**Selecting from crystals that contain tin by volume per atom**

Which of 9 crystals that contain tin has a volume per atom within 0.600 Å³ of 20.807 Å³? Candidates are calculated one by one with r2SCAN+rVV10 in the unnamed plane-wave code.

Each candidate's mean atomic mass is known beforehand and is given in the table below.

\begin{tabular}{lrr}
\hline
candidate & structure & mean atomic mass (u) \\
\hline
CdCu2SnS4 & I-42m & 61 \\
CaSnO2 & P4mm & 48 \\
SnBiBr & P3m1 & 136 \\
ZnSnO2 & P2\_1/m & 54 \\
NiSnSb & Pmn2\_1 & 100 \\
SnPb4S5 & I4/mmm & 111 \\
Si3Ge2Sn2C3 & R3m & 50 \\
TiSnSe2S2 & P3m1 & 65 \\
CdSnTe2 & P4mm & 122 \\
\hline
\end{tabular}

Earlier results for crystals that contain tin show that those with a higher mean atomic mass mostly have a larger volume per atom. This guides the choice of the next candidate. Starting with CaSnO2, the result is 17.233 Å³. The result is too low, so the next candidate has a higher mean atomic mass: TiSnSe2S2, at 65 u. It gives 22.813 Å³. Fitting a straight line to the last two points gives a target mean atomic mass near 59 u. CdCu2SnS4, with 61 u, is the nearest candidate left and gives 20.910 Å³. The result matches the target of 20.807 Å³ within the tolerance, so this crystal is the one sought.